## Crystals of four elements: selection by minimum direct gap

Among 9 crystals of four elements, one with a minimum direct gap of 3.258 eV (tolerance 0.100 eV) is sought. Candidates are calculated one by one using M06-SX in VASP 6.6.1. Structures used here come from an earlier relaxation with r2SCAN.

The table below gives the mean atomic mass of every candidate, known in advance.

\begin{tabular}{lr}
\hline
candidate & mean atomic mass (u) \\
\hline
Al2Ag2SeS3 (C2) & 55.6 \\
Be2InCuS4 (I-42m) & 40.6 \\
Zn3CdTe2Se2 (P3m1) & 90.2 \\
Na2Al2SeS3 (C2) & 34.4 \\
MgZn3Te2Se2 (P3m1) & 79.2 \\
Be2SiSnP4 (I-4) & 36.1 \\
GaBAsP (R3m) & 46.6 \\
Be2GaCuS4 (I-42m) & 34.9 \\
ZnCdGe2P4 (I-4) & 55.9 \\
\hline
\end{tabular}

Earlier results for crystals of four elements show that those with a higher mean atomic mass mostly have a smaller minimum direct gap. This guides the choice of candidates.

First candidate: GaBAsP. Calculated minimum direct gap: 1.151 eV. Too low. Moving to a lower mean atomic mass, Na2Al2SeS3 (34.4 u) is calculated and yields 4.672 eV. By a linear estimate the target corresponds to a mean atomic mass of about 39.3 u. The nearest remaining candidate, Be2InCuS4 (40.6 u), gives 3.195 eV. This crystal meets the target, and no further candidates need to be checked.